We have 9 crystals of space group P-31m that contain oxygen. We want one with a lattice parameter c of 5.188 Å, give or take 0.040 Å. Each candidate is calculated separately with LDA in CP2K 2026.2.

The mean atomic mass does not need to be calculated. The table below gives it for every candidate.

| candidate | mean atomic mass (u) |
|---|---|
| PbSb2O6 | 61 |
| NiP2O6 | 24 |
| Sn6O | 104 |
| NiAs2O6 | 34 |
| Si6O | 26 |
| PbAs2O6 | 50 |
| NiSb2O6 | 44 |
| CdAs2O6 | 40 |
| HgAs2O6 | 50 |

We can use earlier results for crystals of space group P-31m that contain oxygen. In these, a higher mean atomic mass usually comes with a larger lattice parameter c. So the mean atomic mass helps us choose.

1. Our first choice is NiAs2O6. For it we obtain 4.301 Å.
2. This falls short of the target. Next we look for a higher mean atomic mass. We take PbSb2O6, whose mean atomic mass is 61 u. It yields 5.202 Å.

That is a match. The crystal meets the target of 5.188 Å, and the search ends after two runs.